We want the volume per atom of Ga2SeS (P-6m2) to be 21.7 Å³, give or take 0.1 Å³. The setting we change is the pressure. Each run is an LDA calculation in SIESTA. The calculations can be done at 0, 1, 2 and 3 GPa. No other settings are available.

First run: at 3 GPa, we get 20.9 Å³. The last value was too low. Since pressure lowers the volume per atom, the right move is toward 2 GPa. The result there is 21.3 Å³. A straight line through the last two points meets the target at roughly 1.0 GPa. So we try 1 GPa next. The result is 21.7 Å³. The search ends here, after three runs, since this result meets the target within the tolerance.